# On the pressure required for a prescribed minimum direct gap of SiO2 (P3_121)

The question addressed here is at which pressure the minimum direct gap of SiO2 (P3_121) reaches 6.602 eV, within 0.020 eV. It is answered by LDA calculations in PySCF 2.15.1. Prior to these calculations, all structures were relaxed with PBEsol. Only the settings 0, 2, 4 and 8 GPa are accessible to the calculations.

The search begins at 2 GPa, where the value is 6.512 eV.
The first result lies below the target, but the direction in which to proceed cannot be inferred from one run. At 0 GPa, the value is 6.417 eV.
From a linear estimate based on the last two runs, the target lies at about 3.9 GPa. The next run is therefore made at 4 GPa, the nearest available setting, and gives 6.565 eV.
Since the last step moved towards the target without reaching it, the setting is advanced further, to 8 GPa, where the value is 6.658 eV.
No available setting meets the tolerance. The neighbouring settings 4 GPa and 8 GPa bracket the target of 6.602 eV, and of these 4 GPa comes closest, with 6.565 eV. Interpolating linearly between them gives an estimate of about 5.6 GPa.